The aim is to find the biaxial strain in the (010) plane at which Ba2LaNbO6 (C2/m) has a minimum direct gap of 3.70 eV, within 0.01 eV. The minimum direct gap is calculated with r2SCAN in VASP. Only the settings -1.5, -0.75, 0, +0.75 and +1.5 % are accessible to the calculations.

At +1.5 %, the first calculation yields 3.64 eV. Because the starting setting lies at the edge of the range and its result is too low, the remaining settings all lie on one side. Of these, 0 % is run next and yields 3.70 eV. The result matches 3.70 eV within the tolerance. The search ends here.